# Selection by minimum direct gap from crystals that contain calcium

Among 11 crystals that contain calcium, which one has a minimum direct gap of 2.612 eV to within 0.300 eV? I find out by calculating candidates one by one with PBEsol+D3, in SIESTA. Known beforehand is the mean atomic mass of each candidate. It is listed here.

```
candidate    structure  mean atomic mass (u)
Ca2MgCdI2N2       Cmm2                    62
CaPb2O5           C2/c                    67
SrCaO4            I422                    32
CaSe         rock salt                    60
CaMg2Bi2         P-3m1                   101
Ca2AsBr           R-3m                    59
CaF2              Pnnm                    26
CaSi2O5           C2/c                    22
CaCdF4            Pmmn                    38
CaF2          fluorite                    26
Ca2MgZnI2N2       Cmm2                    56
```

The choice is guided by a trend seen earlier for crystals that contain calcium. Where the mean atomic mass is higher, the minimum direct gap is mostly smaller.

CaPb2O5 comes first and gives 0.461 eV. Since the result lies below the target, I choose a candidate with a lower mean atomic mass. It is CaCdF4 (38 u), and the result is 4.293 eV. On a straight line through the last two results the target lies at a mean atomic mass of about 51 u, so I go to Ca2MgZnI2N2, which comes nearest among the rest at 56 u. It yields 0.607 eV. The search ends without a match. From the results so far and the rule that guided the search, the wanted crystal should have a mean atomic mass between 38 u and 56 u, but none of the untried candidates falls in that range. The closest result was that of CaCdF4, at 4.293 eV.